At which biaxial strain in the (0001) plane does the strain normal to the plane of AlGaBiSb (P3m1) reach −0.4 %, within 0.1 %? Calculations with PET-OMat-S in UPET answer this. Calculations can be done at -1.5, -0.75, +0.75 and +1.5 % and at no other setting.

Starting at −0.75 %, the result is 0.4 %.

It is known that a crystal that is stretched in a plane usually gets thinner across it. With the current value too high, the search continues at +1.5 %, which yields −0.6 %.

The last two runs, joined by a straight line, point to about +1.05 %. At +0.75 %, the nearest setting available, the result is −0.3 %.

With −0.3 % at +0.75 %, the target of −0.4 % is met after three runs.